# Setting biaxial strain in the (001) plane for a target mean nearest-neighbour distance in Ta2Nb2V2C5N (Pm)

This entry seeks the biaxial strain in the (001) plane at which Ta2Nb2V2C5N (Pm) has a mean nearest-neighbour distance of 2.086 Å. A deviation of 0.001 Å is accepted. The runs use PET-OMat-S in UPET. Only the settings -2, -1, 0, +1 and +2 % are available for runs.

A first calculation at 0 % yields 2.099 Å. The value so far is too high. It is known that stretching a crystal usually moves its atoms apart. The next setting is chosen on the side this points to. That setting is −1 %. It gives 2.093 Å.

A straight line through the last two runs reaches the target at about −2.2 %. The nearest available setting is −2 %. It gives 2.086 Å. The result matches the target of 2.086 Å within the tolerance. The search stops after three runs.